On the pressure required for a prescribed basal-plane product of resistivity and mean free path of Mg (hcp)

This study seeks the pressure that brings the basal-plane product of resistivity and mean free path of Mg (hcp) to 9.76 ×10⁻¹⁶ Ω m², within 0.01 ×10⁻¹⁶ Ω m², by means of PBEsol calculations with the unnamed plane-wave code. Calculations could be carried out only at 0, 2, 4, 6 and 8 GPa.

We begin at 0 GPa, which gives 9.64 ×10⁻¹⁶ Ω m². A result that is too low at the outermost setting leaves only one direction open. The subsequent run therefore used 4 GPa, for which the value was 9.82 ×10⁻¹⁶ Ω m². A straight line through the last two runs reaches the target at approximately 2.7 GPa. The nearest available setting, 2 GPa, gives 9.76 ×10⁻¹⁶ Ω m². The result agrees with the target of 9.76 ×10⁻¹⁶ Ω m² within the tolerance, which concludes the search.

For reference, the complete sequence of runs is given in the following table.

```
pressure (GPa)  basal-plane product of resistivity and mean free path (×10⁻¹⁶ Ω m²)
0                                                                              9.64
4                                                                              9.82
2                                                                              9.76
```